Finding the strain along [010] under uniaxial stress that gives Al3As2P (Cmc2_1) a chosen maximum zone-centre phonon frequency without LO shift

For Al3As2P (Cmc2_1), we look for the strain along [010] under uniaxial stress at which the maximum zone-centre phonon frequency without LO shift equals 414 cm⁻¹ within 1 cm⁻¹. Each run uses PBEsol in VASP. The setting must come from the list -1.5, 0, +1.5 and +3 %, as these are the only values at which a run is possible.

The search opens with a run at 0 %. It yields 420 cm⁻¹. The value exceeds the target, and one point alone gives no direction. We therefore run at −1.5 % and find 426 cm⁻¹. A straight line through the last two runs reaches the target at about +1.5 %. The nearest available setting is +1.5 %, and it gives 414 cm⁻¹. With this value inside the tolerance, the search stops. It takes three runs in all.